The biaxial strain in the (001) plane required for a target band gap in LiInO2 (I4_1/amd)

At which biaxial strain in the (001) plane does LiInO2 (I4_1/amd) attain a band gap of 1.760 eV, to within 0.003 eV? This was determined from WC calculations performed with FLEUR. All structures used here were relaxed beforehand with PBE. Calculations are available only at the following settings: -1.2, 0, +1.2 and +2.4 %.

The first run, at 0 %, gives 1.702 eV. The result is too low. Because one run does not reveal the trend, a further calculation at +1.2 % was carried out, giving 1.759 eV. The tolerance is thus satisfied, and the search terminates after two runs.